Which of 12 crystals that contain nitrogen has a minimum direct gap of 2.323 eV, within 0.080 eV? Candidates are calculated one at a time with LDA in GPAW. Relaxation of the structures was done separately, with PBE, ahead of these runs. Candidates and their known mean atomic mass:

\begin{tabular}{lrr}
\hline
candidate & structure & mean atomic mass (u) \\
\hline
Al3In2As3N8 & Pm & 40 \\
Si3Ge3N8 & Pm & 30 \\
GaAlN2 & Pmn2\_1 & 31 \\
ScInN2 & P-3m1 & 47 \\
AlGa2N3 & P3m1 & 35 \\
SiGeSnN4 & Pm & 39 \\
Zr3Si3N8 & Pm & 34 \\
ScGaN2 & P3m1 & 36 \\
Al3InN4 & Pm & 31 \\
CaCN2 & R-3m & 20 \\
ZrSi5N8 & Pm & 25 \\
ScGa2InN4 & P3m1 & 44 \\
\hline
\end{tabular}

Among crystals that contain nitrogen, a higher mean atomic mass has mostly gone with a smaller minimum direct gap in earlier results, so the choice is made with that in mind. A first calculation on ScInN2 returns 1.033 eV. Below target, so the next pick is ScGaN2, whose mean atomic mass, 36 u, is lower. Result: 2.174 eV. A linear estimate from the last two results places the target near a mean atomic mass of 35 u. The closest remaining candidate is AlGa2N3 (35 u), which gives 2.320 eV. This is the crystal we were looking for, so the search stops here.